# The hunt through crystals of three elements for a given minimum direct gap

The goal is a crystal with a minimum direct gap of 3.73 eV, within 0.10 eV, from a pool of 13 crystals of three elements. Calculations with r2SCAN+D3(BJ), run in VASP, check the candidates one by one. From earlier calculations, the formation energy of each candidate is already known:

```
candidate  structure  formation energy (eV/atom)
SnPBr           P3m1                      −0.281
Al2SeS         P-3m1                      −0.922
AlPO4          I-42m                      −2.575
Si2GeC3         P3m1                      −0.133
TeH3C4        P2_1/c                       0.176
ScHO2         Cmc2_1                      −2.865
Al2PN         Pmc2_1                      −1.022
ZrMo2O8        P-3m1                      −2.571
Hg2TeO3         Pma2                      −0.712
MgTiO3          P4mm                      −3.043
GePbBr6         P312                      −0.878
ZnSnO2        P4/nmm                      −1.336
Ge2CO2         I-4m2                      −0.808
```

A pattern from earlier results for crystals of three elements helps here: those whose formation energy is higher mostly have a minimum direct gap that is smaller.

The first candidate is Al2SeS, with a minimum direct gap of 2.72 eV. Since the result is too low, the search turns to ZnSnO2, whose formation energy is lower at −1.336 eV/atom. Its result is 1.62 eV. The value for ZnSnO2 moves the wrong way, showing that more than formation energy matters. The search carries on. Since the result is too low, the search turns to ScHO2, whose formation energy is lower at −2.865 eV/atom. Its result is 4.99 eV. A linear estimate from the last two results points to a formation energy near −2.293 eV/atom. The closest remaining candidate is ZrMo2O8, with −2.571 eV/atom, and its result is 3.66 eV. That is close enough to the target to end the search, after four runs, with this crystal.